Biaxial strain in the (001) plane as a route to a target maximum zone-centre phonon frequency without LO shift in LiC (Immm)

Task: find the biaxial strain in the (001) plane that gives LiC (Immm) a maximum zone-centre phonon frequency without LO shift of 1867.3 cm⁻¹, within 2.0 cm⁻¹. The answer comes from PBEsol calculations done in GPAW. The available settings are 0, +1.5, +3 and +4.5 %, and no others can be run.

The first setting is 0 %, and it gives 1888.2 cm⁻¹. The first run used a setting at one end of the range, and its result was too high. Only settings on one side of it remain. The next run uses +3 % and gives 1867.3 cm⁻¹. This is within the tolerance, and the search ends after two runs.